Pressure as a means of fixing the maximum zone-centre phonon frequency without LO shift of YSn3 (Fm-3m)

Aim: to find the pressure at which the maximum zone-centre phonon frequency without LO shift of YSn3 (Fm-3m) reaches 119.65 cm⁻¹, within 0.60 cm⁻¹. Method: PBEsol calculations in the unnamed plane-wave code. The protocol allows calculations at 0, 1, 2 and 3 GPa and at no intermediate or further settings.

First setting: 0 GPa. Result: 107.73 cm⁻¹. Since the result at the extreme setting was already too low, the search continues on the one remaining side with 1 GPa, which gives 111.88 cm⁻¹. The last two runs, joined by a straight line, place the target at about 2.9 GPa. At 3 GPa, the nearest setting available, the result is 119.50 cm⁻¹. With this result inside the tolerance, the search is concluded.